The question is which share of Sr replaced by Pb brings the mean nearest-neighbour distance of Sr (fcc) to 3.71 Å, with a tolerance of 0.04 Å. It is answered with r2SCAN calculations in GPAW. Results can be obtained for 0, 37.5, 50, 75 and 100 %, and for no setting in between or beyond.

The initial run is at 50 %. It gives 3.57 Å. Since the result is too low and the direction of change is unknown from one point, a run at 0 % is added. It yields 4.31 Å. The last two runs define a straight line that meets the target at about 41 %. Running at the nearest available setting, 37.5 %, gives 3.70 Å. The run at 37.5 % gives 3.70 Å, which meets the target of 3.71 Å after three runs.